## The ionisation energy of films with (11-20) faces and the search for a given value

Which of 13 films with (11-20) faces has an ionisation energy of 6.80 eV, within 0.10 eV? To find out, I calculated the ionisation energy of the candidates one at a time with PBE in CP2K 2026.2. All structures had first been relaxed with PBEsol, and the calculations were made on those.

Earlier calculations provide the band gap for all of the candidates, which I list here.

| candidate | crystal structure | film | band gap (eV) |
|---|---|---|---|
| AlGaIn2N4(11-20) | R3m | 5.0 Å | 0.550 |
| Y2ScGaN4(11-20) | R3m | 8.2 Å | 0.667 |
| TiZnO3(11-20) | R-3 | 10.1 Å | 2.582 |
| GaAlN2(11-20) | R3m | 4.7 Å | 1.432 |
| In3Sb2As(11-20) | P3m1 | 9.0 Å | 0.771 |
| BaTaSbO6(11-20) | P312 | 10.7 Å | 2.509 |
| Zn5Te3Se2(11-20) | R3m | 4.2 Å | 2.417 |
| InBAsN(11-20) | R3m | 3.5 Å | 1.727 |
| ScAlO3(11-20) | R3c | 10.1 Å | 3.885 |
| Si2PbC3(11-20) | P3m1 | 9.9 Å | 0.473 |
| La2MgTiO6(11-20) | R-3 | 5.6 Å | 3.461 |
| ZnCdSeS(11-20) | P3m1 | 4.0 Å | 2.581 |
| Ga2SbAs(11-20) | R3m | 10.4 Å | 0.605 |

Earlier results for films with (11-20) faces show that those with a larger band gap mostly have a higher ionisation energy. I used this to guide the choice of candidates.

I began with Y2ScGaN4(11-20), whose ionisation energy came out as 3.11 eV. The result being too low, the next candidate was ScAlO3(11-20), which has a larger band gap (3.885 eV). It gave 6.76 eV. The search can stop here, as this crystal matches the target value, 6.80 eV.